Which biaxial strain in the (001) plane gives Ti2TaMo3 (Cmmm) an in-plane stress of 4.1 GPa, within 0.5 GPa? We find out by calculation with PBEsol in VASP. Only the settings -2, -1, +1 and +2 % are open to us.

The starting point is -1 %. There the value is -2.9 GPa. At this point the value is too low. A known fact helps here: more stretching needs more tensile stress. It points the search toward +2 %. The value for +2 % is 5.0 GPa. The target is bracketed by -1 % and +2 %. A run at +1 %, inside that range, gives 2.6 GPa. The target, 4.1 GPa, falls between the results for +1 % and +2 %. These two settings are neighbours. Neither run comes within the tolerance. +2 % is closest, with 5.0 GPa. Linear interpolation puts the target at about +1.6 %.